Searching crystals of space group P4/nmm for a crystal with a wanted isotopically pure lattice thermal conductivity at 300 K

This search covers 10 crystals of space group P4/nmm and targets an isotopically pure lattice thermal conductivity at 300 K of 1.41 W/(m K) within 0.10 W/(m K). The isotopically pure lattice thermal conductivity at 300 K is calculated for each candidate in turn, with PBEsol in VASP 6.6.1.

The table below lists the transverse speed of sound for every candidate, taken from earlier calculations.

| candidate | transverse speed of sound (km/s) |
|---|---|
| RbLiSe | 1.978 |
| NaZnAs | 2.282 |
| CsLiS | 1.998 |
| KLiS | 3.052 |
| LaClO | 2.619 |
| KMgP | 3.183 |
| NaMgAs | 2.670 |
| CsKS | 1.536 |
| NaMgP | 3.384 |
| NaMgSb | 2.168 |

We are guided by a trend from earlier results for crystals of space group P4/nmm: a higher transverse speed of sound mostly comes with a higher isotopically pure lattice thermal conductivity at 300 K. We start with NaZnAs, which gives 2.61 W/(m K). The result is above the target. Next is RbLiSe, with a lower transverse speed of sound of 1.978 km/s, giving 2.04 W/(m K). A linear estimate from the last two points suggests a transverse speed of sound near 1.642 km/s. Of those left, CsKS, at 1.536 km/s, comes closest and yields 0.69 W/(m K). We stop the search after three runs. Our results indicate a transverse speed of sound in the range from 1.536 km/s to 1.978 km/s for the wanted crystal, aiming at 1.41 W/(m K). None of the candidates not yet tried falls within this window. RbLiSe's result, 2.04 W/(m K), came closest.